### Searching crystals of space group I2_12_12_1 that contain tin for a target lattice parameter b

Out of 8 crystals of space group I2_12_12_1 that contain tin, we want one whose lattice parameter b comes to 6.13 Å, with a tolerance of 0.03 Å. The lattice parameter b is computed with PET-OMat-S in UPET 0.3.1, one candidate after another.

We already know the mean atomic mass of all candidates. Here it is:

```
candidate  mean atomic mass (u)
GeSn                       95.7
MgSnBiP                    95.7
MgSnSbP                    73.9
GeSn2Pb                   129.3
GeSn2C                     80.5
ZnSnTeC                    80.9
SiSn                       73.4
SiGe2Sn                    73.0
```

We can use a trend from earlier results here. For crystals of space group I2_12_12_1 that contain tin, those with a higher mean atomic mass mostly also have a larger lattice parameter b. We start with MgSnSbP, which gives 6.34 Å. We are above the target. The next crystal, SiGe2Sn, has a lower mean atomic mass (73.0 u) and gives 5.92 Å. Since the result is too low, the next candidate should have a higher mean atomic mass. We take SiSn (73.4 u) and get 6.05 Å. After three runs, the search ends without a match. Going by the results so far and the rule we used to choose candidates, the crystal we want should have a mean atomic mass between 73.4 u and 73.9 u, but none of the untried candidates falls in that range. The closest result was the one for SiSn, at 6.05 Å.